# Selecting from crystals that contain tin by mean nearest-neighbour distance

The aim is to find, among 14 crystals that contain tin, a crystal whose mean nearest-neighbour distance is within 0.01 Å of 2.58 Å. Each candidate is calculated in turn with PET-OMat-S+D3(BJ) in UPET.

Each candidate's mean atomic mass, already known, is listed in the table.

| candidate | mean atomic mass (u) |
|---|---|
| GeSnS4 (I4_1/a) | 53.3 |
| TiSnS4 (P-3m1) | 49.1 |
| TiSnS4 (Imma) | 49.1 |
| PtSnS4 (P2/m) | 73.7 |
| Sn2SeS3 (Pm) | 68.8 |
| Si3Ge2SnN8 (Pm) | 32.9 |
| ZrSnS4 (P2/m) | 56.4 |
| CdSnS2 (R3m) | 73.8 |
| GeSnAs2 (R3m) | 85.3 |
| ZnSnS3 (R3c) | 56.1 |
| Sn3Se4S2 (P-3m1) | 81.8 |
| ZnSnSe2 (R3m) | 85.5 |
| Cu2ZnSnS4 (Pmn2_1) | 54.9 |
| TiSn2Se3S3 (P3m1) | 68.7 |

Previous results for crystals that contain tin link a higher mean atomic mass mostly to a larger mean nearest-neighbour distance, and the choice is based on this. The search begins with ZrSnS4, with a mean nearest-neighbour distance of 2.56 Å. A higher mean atomic mass should raise the result, so TiSn2Se3S3 (68.7 u) is calculated next, giving 2.58 Å. This result is within tolerance of the target, so this is the crystal sought.